## Matching a desired mean nearest-neighbour distance across crystals of space group I4_1/amd

We sought which of 12 crystals of space group I4_1/amd has a mean nearest-neighbour distance of 3.0941 Å, within 0.0400 Å, calculating the mean nearest-neighbour distance one candidate at a time with revTPSS in VASP.

The mean atomic mass of each candidate, which was already known, is listed in the following table.

```
candidate	mean atomic mass (u)
TiSe2	68.60
GeO2	34.88
HfGeO4	52.52
Sb	121.76
HfSnO4	60.20
HfO2	70.16
Ti2N	36.58
SnO2	50.24
Ge	72.63
CrB	31.40
Sn	118.71
MoB	53.38
```

In earlier results for crystals of space group I4_1/amd, crystals with a higher mean atomic mass mostly had a larger mean nearest-neighbour distance as well, which guides the selection here.

The first candidate is GeO2, with a calculated mean nearest-neighbour distance of 1.8961 Å. With the result below the target, we turned to Sn, whose mean atomic mass of 118.71 u is higher, and found 3.0105 Å. Being too low, this led us to a candidate with a higher mean atomic mass, namely Sb (121.76 u), for which the calculation gives 3.0816 Å. This matches the target of 3.0941 Å within the tolerance, so this crystal is the one in question.